Which of these 12 crystals of three elements reaches a band gap of 0.873 eV, to within 0.070 eV? Candidates were calculated one by one, PBEsol in CP2K. The input structures are PBE-relaxed.

Known beforehand for each candidate is its mean atomic mass:

| candidate | structure | mean atomic mass (u) |
|---|---|---|
| Al4SbAs3 | Cm | 56.81 |
| KSn3P3 | Pnma | 69.74 |
| TaNb3N4 | Pmm2 | 64.46 |
| CoWP | Pnma | 91.25 |
| Zr2HfN3 | C2/m | 67.16 |
| PbZrO3 | I4/mcm | 69.28 |
| LaFeO3 | R-3c | 48.55 |
| InAg7O4 | C2/m | 77.83 |
| TaNbTc2 | Heusler | 116.96 |
| SnSiO4 | Cmmm | 35.13 |
| Zr3HfS8 | Amm2 | 59.05 |
| AlGa4P5 | Cm | 46.07 |

The choice is guided by earlier results for crystals of three elements, where a higher mean atomic mass mostly came with a smaller band gap.

1. The calculated band gap of Zr3HfS8, the first candidate, is 0.785 eV.
2. That is below target. Next is Al4SbAs3, with a lower mean atomic mass of 56.81 u. Result: 0.911 eV.

That is close enough to 0.873 eV to be within the tolerance, so this crystal is the one sought.